The target is a mean nearest-neighbour distance of 1.9019 Å (within 0.0007 Å) for NbVN2 (P3m1). Calculations with r2SCAN in VASP locate the required pressure. We considered exclusively the values 0, 1.5, 3 and 6 GPa.

The first run, at 0 GPa, gives 1.9057 Å. The value so far is too high. Since pressure usually brings the atoms closer together, the next run uses 1.5 GPa and gives 1.9022 Å. This lies within the tolerance of the target, so the search ends after two runs.